**Reaching a target lattice parameter a in BP (zinc blende) by adjusting the share of B replaced by Al**

Which share of B replaced by Al gives BP (zinc blende) a lattice parameter a of 5.32 Å, within 0.05 Å? Calculations with PET-OMAD-S, carried out in UPET 0.3.1, settle this. Runs can be carried out at 0, 25, 75 and 100 %, and at no other setting.

The first setting tried is 25 %. It gives 4.78 Å. Since the value is too low and one run gives no trend, a further run follows at 100 %. It gives 5.47 Å.

Fitting a straight line through the last two runs suggests about 84 %. At 75 %, the nearest available setting, the value is 5.24 Å. The search ends without a setting inside the tolerance. The target of 5.32 Å falls between the results for the adjacent settings 75 % and 100 %. The better of these is 75 %, which gives 5.24 Å. Interpolating linearly between them gives roughly 84 %.